# Finding the biaxial strain in the (0001) plane that gives Te (P3_121) a wanted strain normal to the plane

The task is to find the biaxial strain in the (0001) plane at which the strain normal to the plane of Te (P3_121) reaches 0.46 %, within 0.06 %. We answer it with PBE calculations in GPAW. Calculations are available only at -1, -0.5, +0.5 and +1 %, so the answer has to be chosen from among these settings.

Starting at -1 %, the result is 0.63 %. We know that a crystal that is stretched in a plane usually gets thinner across it. With the value so far too high, this tells us to continue with +0.5 %, and that run yields -0.32 %. Drawing a straight line through the last two results, we expect the target near -0.73 %. We therefore run at -0.5 %, the closest available setting, and obtain 0.31 %. No available setting meets the tolerance. The settings -1 % and -0.5 % are neighbours and their results bracket 0.46 %, but both miss it by too much. The best we can offer is -0.5 %, which gives 0.31 %, while linear interpolation between the two places the target at roughly -0.73 %.